The task is to find the pressure at which Ba2TaSbO6 (Fm-3m) has a minimum direct gap of 2.362 eV, to within 0.020 eV. The calculations use HSEsol in VASP. The crystal structures were relaxed beforehand with LDA, a different method from the one used for the values here. Calculations are available only at the following settings: 0, 2.5, 5 and 10 GPa.

Run one is made at 0 GPa. It gives 2.570 eV. The search began at one boundary of the settings, where the value proved too high. Moving to the only side left, it tries 5 GPa and finds 2.372 eV. Since this lies within the tolerance, the search is finished.